The share of As replaced by P at which AlAsO4 (P3_121) reaches a target volume per atom

At which share of As replaced by P does the volume per atom of AlAsO4 (P3_121) come to 14.32 Å³? We accept results within 0.04 Å³. The calculations use PBE in VASP. The runs are limited to 0, 33.3, 66.7 and 100 %.

At 0 %, the first run gives 14.58 Å³.
The search started at one end of the range, and the result was too high. That leaves only the settings on one side. I chose 33.3 % for the next run. The result was 14.31 Å³.
This result is within the tolerance. The search took two runs in total.
An interpolation between the runs puts the exact value of 14.32 Å³ at about 32.1 %.